Which thickness of a film with (11-20) faces gives GaAlN2 (P3m1) an electron affinity of 3.25 eV? We accept results within 0.02 eV. The calculations use the unnamed code with r2SCAN. The choice is limited to 4.8, 6.3, 7.9 and 9.5 Å. A run at a setting in between is not possible.

At 6.3 Å, the first run gives 3.31 eV. This is too high. One run does not show which way to go, so we try 7.9 Å. It gives 3.26 eV. That is within the tolerance, so the search stops here.